Elemental crystals screened for a target Fermi velocity

Among 14 elemental crystals, one is sought with a Fermi velocity of 9.168 ×10⁵ m/s, within 0.400 ×10⁵ m/s. Since each Fermi velocity must be calculated with r2SCAN+D4 in VASP, the candidates are taken one by one. Values of the volume per atom from earlier calculations are available for all candidates and are listed below.

| candidate | structure | volume per atom (Å³) |
|---|---|---|
| Rb | hcp | 94.3 |
| Ag | R-3m | 17.1 |
| Rb | I4_1/amd | 96.2 |
| K | fcc | 75.7 |
| Ca | fcc | 42.8 |
| Sb | Pm-3m | 29.0 |
| Na | bcc | 38.5 |
| Bi | Pm-3m | 34.0 |
| In | Pm-3m | 27.9 |
| Li | bcc | 21.0 |
| Sb | fcc | 26.7 |
| K | bcc | 75.1 |
| In | bcc | 26.2 |
| Al | fcc | 15.7 |

The choice is guided by earlier results for elemental crystals, which show that those with a larger volume per atom mostly have a lower Fermi velocity.

The calculation for In (bcc), the first candidate, yields 15.678 ×10⁵ m/s. Too high. We move to a larger volume per atom and take K (bcc), whose volume per atom is 75.1 Å³. The result is 8.893 ×10⁵ m/s. With this value the target of 9.168 ×10⁵ m/s is met within the tolerance, and this crystal is taken as the one sought.